**The maximum zone-centre vibration frequency of AgCl (rock salt) as a function of the share of Cl replaced by Br**

To find out at which share of Cl replaced by Br the maximum zone-centre vibration frequency of AgCl (rock salt) equals 122.48 cm⁻¹ to within 2.00 cm⁻¹, a series of PBE calculations was run in VASP. Only the settings 0, 25, 50, 75 and 100 % were available for the runs.

I started with a run at 50 %, which gives 141.83 cm⁻¹. As the value so far is too high and one run gives no direction, a second calculation at 100 % was carried out, with the result 115.92 cm⁻¹. The target lies between the results at 50 % and 100 %, so the next run was made at 75 %, between the two, and it gives 126.67 cm⁻¹. Neither 75 % nor 100 % meets the tolerance, although the target of 122.48 cm⁻¹ lies between their results and the two settings are neighbours. The closest result is 126.67 cm⁻¹, from 75 %. Drawing a straight line between both results gives about 85 % for the target.